The in-plane stress of LiNbO3 (R3c) as a function of the biaxial strain in the (11-20) plane

Calculations with PBE in VASP are used to find a biaxial strain in the (11-20) plane for LiNbO3 (R3c). At that setting, the in-plane stress should equal −2.5 GPa within 0.5 GPa. The choice of setting is limited. A run can be made at -2.4, -1.2, +1.2 and +2.4 % only.

The first run, at −2.4 %, gives −6.0 GPa.

The current value is too low. We recall that more stretching needs more tensile stress. This points to +1.2 % as the next setting, and the calculation gives 2.5 GPa.

On a linear estimate, the target lies at about −0.9 %. The nearest setting we can use is −1.2 %. There the value is −2.8 GPa.

The target of −2.5 GPa is thus met. The search required three runs.

For reference, the runs are listed below in the order in which they were made.

```
strain (%),in-plane stress (GPa)
-2.4,-6.0
1.2,2.5
-1.2,-2.8
```